**Finding the biaxial strain in the (001) plane that gives Cu3AgO2 (Cmce) a chosen minimum direct gap**

The question here is which biaxial strain in the (001) plane brings the minimum direct gap of Cu3AgO2 (Cmce) to 0.699 eV, with a tolerance of 0.006 eV. The runs were done with r2SCAN in GPAW. Only the settings -2, -1, 0, +1 and +2 % are available for runs.

We start at 0 % and obtain 0.728 eV. We are above the target and cannot yet tell which way to move, so we run at +1 %. The result is 0.757 eV.

A linear estimate from the last two runs puts the target near -1.0 %. We run at -1 %, the closest setting available, and get 0.698 eV. This result is close enough to 0.699 eV, so we stop here.